For Zr4HfO10 (R-3m), the pressure is sought at which the lattice parameter c equals 44.27 Å to within 0.03 Å. The calculations use SevenNet-l3i5 in SevenNet. Calculations are possible at 0, 3, 6 and 9 GPa and at no other settings.

At 0 GPa, the first calculation yields 44.47 Å. As pressure usually shortens the lattice parameters, and the present result is too high, the setting 6 GPa lies on the appropriate side. Its run gives 44.11 Å. Drawing a straight line through the last two results places the target at about 3.3 GPa. The run is made at 3 GPa, the nearest setting, and gives 44.28 Å. The target is 44.27 Å, and this result falls within the tolerance. The search ends after three runs.